Which biaxial strain in the (111) plane gives CaS (rock salt) a static permittivity of 12.91, within 0.10? Runs with PBE in VASP 6.6.1 settle this. The available settings are -1.2, 0, +1.2 and +2.4 %. Runs cannot be performed anywhere else.

We start at 0 % and obtain 12.14. This is too low, and one run does not show which way to go, so a second run is made at +2.4 %. It gives 13.13. The target lies between the results at 0 % and +2.4 %, so we try +1.2 %, in between. It gives 12.59. So no available setting reaches 12.91 within the tolerance: +1.2 % and +2.4 % are neighbours whose results lie on either side of it. We settle on +2.4 %, the closer of the two, with 13.13. By linear interpolation the target corresponds to about +1.9 %.

Below is a summary of every run, listed in the order in which it was done.

```
strain (%)	static relative permittivity
0	12.14
2.4	13.13
1.2	12.59
```